Progress on finding the strain along [001] under uniaxial stress that gives LaYAl2O6 (P4/mmm) the wanted density

Using PBEsol in VASP, we searched for the strain along [001] under uniaxial stress that brings the density of LaYAl2O6 (P4/mmm) to 6.044 g/cm³, with a tolerance of 0.005 g/cm³. The calculations could only be carried out at -1.6, -0.8, 0, +0.8 and +1.6 %, so the answer has to be read from these settings.

A first run at 0 % yielded 6.071 g/cm³. The value obtained so far was too high, and since stretching a crystal usually lowers its density, the search moved to +1.6 %, which gave 6.022 g/cm³. Drawing a straight line through the two most recent results puts the target near +0.88 %. We therefore chose +0.8 %, which is as close as the settings allow, and found 6.047 g/cm³. The result matches the target of 6.044 g/cm³ within the tolerance, and with three runs made the search was finished.